Which of 10 crystals that contain tantalum has a density of states near the Fermi level of 0.263 states/eV per atom, within 0.010 states/eV per atom? To answer this, the density of states near the Fermi level was calculated for one candidate at a time with RPBE in GPAW. For every crystal, the structure entering these calculations had first been relaxed with r2SCAN. The table that follows gives the mean atomic mass of each candidate, known in advance.

\begin{tabular}{lr}
\hline
candidate & mean atomic mass (u) \\
\hline
TaPbS2 (P6\_3/mmc) & 113 \\
ZrTaWSi6 (P2) & 69 \\
TaWC2 (P3m1) & 97 \\
Ta5NbPtIr (Pmm2) & 173 \\
TaWSi2Ge2 (C2) & 94 \\
HfTa3C4 (C2/m) & 96 \\
TiTa2NbC4 (P2/m) & 69 \\
Ta2NbSi6 (C222) & 69 \\
Ta2NbP3 (P-62m) & 91 \\
Ta2NbN3 (P-62m) & 83 \\
\hline
\end{tabular}

Since, for crystals that contain tantalum, a higher mean atomic mass has mostly been found together with a higher density of states near the Fermi level, this trend served as a guide for the choice. Calculation starts with Ta2NbN3, which gives 0.126 states/eV per atom. Below target. Next is TaWC2, chosen for its higher mean atomic mass (97 u), with the result 0.612 states/eV per atom. From a straight line through the two most recent results, the target corresponds to a mean atomic mass of roughly 87 u. The nearest remaining candidate, Ta2NbP3 (91 u), gives 0.356 states/eV per atom. At the end of the search, no candidate matched. The results so far, combined with the rule that guided the selection, narrow the expected mean atomic mass to values between 83 u and 91 u. No candidate left untried falls within these bounds. The closest result, 0.356 states/eV per atom, was obtained for Ta2NbP3 over three runs in total.